I want to know at which share of Zr replaced by Ti the Debye temperature of ZrC (rock salt) reaches 708 K, within 10 K. I answer this with PBEsol calculations in VASP. The available runs cover 0, 25, 50, 75 and 100 % and nothing in between.

At 100 % the result is 934 K. My first run used a setting at one end of the available range, and the value came out too high. That left only the settings on one side. I ran 75 % next, and it gave 855 K.

From a straight line through the last two runs I expect the target near 28 %, so I go to 25 %, the closest available. The result is 742 K. A straight line through the last two runs reaches the target at about 10 %. The nearest setting available is 0 %, which gives 708 K. This lies close enough to the target of 708 K, and I stopped after four runs.